At which pressure does the mean nearest-neighbour distance of AgCl (rock salt) come to 2.64 Å, within 0.01 Å? Calculations with PBEsol in VASP answer this. Runs can only be set up at the following settings: 0, 1.5, 3 and 6 GPa.

The first run, at 1.5 GPa, gives 2.70 Å. So far the result is too high, and it is known that pressure usually brings the atoms closer together. The search therefore continues with 6 GPa and obtains 2.65 Å. This result lies within the tolerance, and the search ends here.